### Selecting a crystal by effective electron mass from crystals that contain lead

Which of 10 crystals that contain lead comes to an effective electron mass of 0.744 mₑ, within 0.020 mₑ? Calculations with PBEsol in GPAW, made one candidate at a time, answer this.

Earlier calculations give the band gap for every candidate, as shown below.

```
candidate             band gap (eV)
CdPbTeS (P3m1)                  0.6
PbF3 (Fm-3m)                    1.8
Cs2SnPbBr3Cl3 (Cmmm)            0.7
SrSiGePbO6 (Pmmm)               0.4
Mg2Pb4TeSe4S (Amm2)             0.5
CsRbSnPbCl6 (P2/m)              1.4
Cs4Pb4BrCl11 (Pm)               3.1
MgPbSb4O12 (P-31m)              2.3
Sc2SnPbO6 (R3)                  2.2
ZnPbSe2 (P-4m2)                 0.3
```

Earlier results for crystals that contain lead show that those with a larger band gap mostly have a larger effective electron mass, and I used this to guide the choice.

1. A first calculation for SrSiGePbO6 gave 0.219 mₑ.
2. As the result was below the target, the next candidate needed a larger band gap. Cs4Pb4BrCl11, with 3.1 eV, gave 0.758 mₑ.

With this result inside the tolerance, this crystal is the one sought, found after two runs.